From a set of 14 crystals that contain fluorine, a crystal with a minimum direct gap of 15.0 eV, within 0.3 eV, is to be found by successive GLLB-SC calculations with GPAW. The geometries used here were obtained from an earlier relaxation with PBEsol.

Known values of the mean atomic mass are given for all candidates in the following table.

<table>
<tr><th>candidate</th><th>structure</th><th>mean atomic mass (u)</th></tr>
<tr><td>SrCdSbF</td><td>P4/nmm</td><td>85</td></tr>
<tr><td>PbF2</td><td>fluorite</td><td>82</td></tr>
<tr><td>ScF3</td><td>R-3c</td><td>25</td></tr>
<tr><td>Be3CdF8</td><td>C2/m</td><td>24</td></tr>
<tr><td>KCaCO3F</td><td>P-6m2</td><td>23</td></tr>
<tr><td>SrCdF4</td><td>P4/nmm</td><td>46</td></tr>
<tr><td>PbF2</td><td>P4_12_12</td><td>82</td></tr>
<tr><td>ZnCd2F6</td><td>Immm</td><td>45</td></tr>
<tr><td>Mg2NF</td><td>I4_1/amd</td><td>20</td></tr>
<tr><td>NaAsF6</td><td>R-3</td><td>26</td></tr>
<tr><td>BaCuSF</td><td>P4/nmm</td><td>63</td></tr>
<tr><td>LiF</td><td>rock salt</td><td>13</td></tr>
<tr><td>Cd3Br4F2</td><td>I4/mmm</td><td>77</td></tr>
<tr><td>Mg3ZnF8</td><td>Pmmm</td><td>24</td></tr>
</table>

For crystals that contain fluorine, it is known from earlier results that the minimum direct gap is mostly smaller where the mean atomic mass is higher. This relation is applied when candidates are chosen.

1. For SrCdF4, chosen as the starting candidate, the minimum direct gap is found to be 7.4 eV.
2. The result lies below the target, and the next candidate is therefore LiF, whose mean atomic mass is lower at 13 u. A value of 15.0 eV is obtained.

This result is within the tolerance, so this crystal was identified as the one sought.